# Finding the pressure at which HgPSe2 (R-3m) reaches a target lattice parameter a

The aim of this numerical experiment is to find the pressure at which the lattice parameter a of HgPSe2 (R-3m) reaches 3.8517 Å, within 0.0010 Å, using PBE calculations in VASP 6.6.1. Within the present set of calculations, the setting can take only the values 0, 0.5, 1 and 1.5 GPa, and values in between are not accessible.

At 0 GPa, the starting point of the search, the result is 3.8684 Å. As the current result is too high and pressure usually shortens the lattice parameters, the search continues on the side this indicates, with 1 GPa. That run gives 3.8521 Å. That is close enough to the target, so the search stops at this point, having taken two runs.